We look among 14 crystals with the wurtzite structure for a minimum direct gap of 1.48 eV within 0.20 eV, calculating one candidate after another with SCAN in GPAW 26.7.0.

Each candidate's volume per atom, taken from earlier calculations, is listed below.

```
candidate  volume per atom (Å³)
BP                       11.600
CdTe                     34.561
MgTe                     33.695
BeO                       6.936
MgO                      11.736
AlN                      10.406
CdSe                     28.541
BeSe                     17.188
AlAs                     22.853
AlP                      20.474
ZnS                      19.337
GaP                      20.522
InP                      25.475
CdS                      25.121
```

For crystals with the wurtzite structure, earlier results link a larger volume per atom mostly to a smaller minimum direct gap. The next candidate is picked accordingly.

First: GaP, giving 1.70 eV. To come down, the search turns to a larger volume per atom: AlAs (volume per atom 22.853 Å³) yields 2.23 eV. The result for AlAs moved away from the target, against the rule of thumb, so volume per atom is not all that counts. The search continues. To come down, the search turns to a larger volume per atom: InP (volume per atom 25.475 Å³) yields 1.04 eV. Linear estimate from the last two results: volume per atom about 24.506 Å³. Closest remaining: CdS at 25.121 Å³, result 1.54 eV. This matches 1.48 eV within the tolerance, so this crystal is the one looked for.